We want to find the strain along [0001] under uniaxial stress at which Sr2N (R-3m) attains a Fermi velocity of 4.672 ×10⁵ m/s, to within 0.006 ×10⁵ m/s. This is done with a series of calculations using PBE in FLEUR. It should be kept in mind that the geometries come from a prior relaxation with PBEsol. In answering it, we can draw only on calculations at -0.5, 0, +0.5 and +1 %, the settings at which runs are possible.

Starting at 0 %, we obtain 4.596 ×10⁵ m/s. This is too low, and a single run does not tell us which way to move, so a second run is made at +1 %. It gives 4.675 ×10⁵ m/s.

That is within the tolerance around the target of 4.672 ×10⁵ m/s, which brings the search to an end. By interpolating between the results, we estimate that 4.672 ×10⁵ m/s exactly would correspond to about +0.962 %.